For 13 crystals that contain germanium, the volume per atom is computed candidate by candidate with PET-MAD-S 1.6 in UPET until one reaches 33.4 Å³ within 0.7 Å³. Prior values of mean atomic mass for every candidate are given in the table below.

```
candidate    structure  mean atomic mass (u)
ZrTiGe            Cmcm                    71
PtGe4           P4/nbm                    97
SiGe4C7             Cm                    34
Na2ZnGe           Cmcm                    46
SiGe2Pb           P3m1                    95
LiSiGe             R3m                    36
HfSi3GeSnN8         Pm                    40
Si3Ge5SnPb          P1                    77
GeSnSb2Te5          Cm                   119
SiGeSn              Pm                    73
GeSb2Te2Se2       Imm2                   104
SiGe4Sn2Pb          Pm                    95
Si3Ge7             R3m                    59
```

The selection is guided by earlier results for crystals that contain germanium: in these, mean atomic mass and volume per atom mostly increase together. Initial candidate: ZrTiGe, with 18.5 Å³. The value falls short of the target. GeSnSb2Te5, whose mean atomic mass is higher at 119 u, is calculated next. It gives 33.0 Å³. As this result lies within tolerance of the target value, this crystal is the one sought.